### Search over share of Se replaced by S for the lattice parameter a of VTl3Se4 (I-43m)

This search looks for the share of Se replaced by S that gives VTl3Se4 (I-43m) a lattice parameter a of 7.55 Å, with a tolerance of 0.01 Å. All runs use PBEsol in Quantum ESPRESSO 7.5. The available settings are limited to 0, 25, 50, 75 and 100 %.

The run at 75 % comes first and gives 7.49 Å. The first value falls short of the target. A run at 25 % is needed to show the direction and yields 7.60 Å. By a straight line through the two latest values, the target lies at about 48 %. At 50 %, the nearest setting, the result is 7.55 Å. This meets the target of 7.55 Å within the tolerance, and the search stops after three runs.